The task is to find the biaxial strain in the (001) plane that brings the volume per atom of ZnCdTeSe (Pm) to 28.48 Å³ within 0.06 Å³. To this end, calculations were performed with PET-MAD-S 1.6+D3(BJ) in UPET 0.3.1. The available settings are limited to -2, -1, 0, +1 and +2 %, and calculations at intermediate values are not possible.

The initial run was made at -2 % and produced 27.45 Å³. Because stretching a crystal usually gives it more volume, a value that is too low indicates which side of the range to pursue. The run at -1 % was chosen on that basis and yields 27.74 Å³.

A straight line through the last two runs reaches the target at about +1.6 %. The nearest available setting is +2 %, which gave 28.64 Å³. On a straight-line estimate through the last two results, the target lies at about +1.5 %. The next run was therefore made at +1 %, the nearest possible setting, and gave 28.34 Å³. Although the target of 28.48 Å³ lies between the results of the neighbouring settings +1 % and +2 %, neither result is within the tolerance, and the search concludes here. The closest is +1 %, with 28.34 Å³. A linear estimate between the two results puts the target near +1.5 %.